## On the mean nearest-neighbour distance of crystals that contain aluminium and the search for a target value

Among 14 crystals that contain aluminium, we seek one with a mean nearest-neighbour distance of 2.7447 Å within 0.0400 Å. The mean nearest-neighbour distance is calculated for one candidate at a time with rev-vdW-DF2 in VASP.

The following table gives the known mean atomic mass for all candidates.

```
candidate	structure	mean atomic mass (u)
ScAl3B2N6	P3m1	19.30
Al2CuGeTe5	P3m1	92.02
Al2CuGeSe5	P3m1	65.00
AlIn2B3N6	P3m1	31.09
AlInO3	R3m	37.96
AlAgSb2Se5	P3m1	85.91
AlBr3	R-3	66.67
AlCoBi2O6	Pmm2	59.99
Al2PCl	P3m1	30.10
AlBN2	R3m	16.45
Al2CuGeS5	P3m1	38.94
AlPt	CsCl type	111.03
AlFeCl2O2	Pmm2	30.95
AlPbTe3	P-31m	123.40
```

Earlier results for crystals that contain aluminium show that those with a higher mean atomic mass mostly also have a larger mean nearest-neighbour distance. This tendency guides the choice of candidates. For the first candidate, AlFeCl2O2, the calculation yields 2.0410 Å. The value lies below the target. The next candidate, Al2CuGeTe5, has a higher mean atomic mass of 92.02 u and gives 2.7815 Å. This identifies the crystal sought, and no further candidates need to be examined.